# The longitudinal speed of sound of crystals of space group P4/nmm that contain nitrogen and the search for a target value

We want to find which of 14 crystals of space group P4/nmm that contain nitrogen has a longitudinal speed of sound of 5.455 km/s, within 0.100 km/s. We calculate the longitudinal speed of sound for one candidate at a time with PET-OMAD-S in UPET.

Before the search, we collect the known mean atomic mass of every candidate in a table.

| candidate | mean atomic mass (u) |
|---|---|
| HfTaN | 124.48 |
| VWN | 82.93 |
| TaNbN | 95.95 |
| TiTa2N | 105.94 |
| TaRuN | 98.68 |
| RuWN | 99.64 |
| TaMoN | 96.97 |
| ZrWN | 96.36 |
| InAlN2 | 42.45 |
| TiV2N | 40.94 |
| YInN2 | 57.94 |
| VRuN | 55.34 |
| TiWN | 81.90 |
| TiMo2N | 63.44 |

Among crystals of space group P4/nmm that contain nitrogen, a higher mean atomic mass mostly goes with a lower longitudinal speed of sound, according to earlier results. This guides which candidate I pick next.

We begin the search with TiTa2N. Its longitudinal speed of sound comes out as 4.765 km/s. Since the last value is too low, the next candidate is VWN, with a lower mean atomic mass of 82.93 u. We obtain 6.172 km/s. A linear estimate from the last two results points to a mean atomic mass of about 94.66 u. TaNbN comes closest among those left, with 95.95 u, and gives 5.412 km/s. This ends the search: TaNbN gives 5.412 km/s, close enough to the target, after three runs.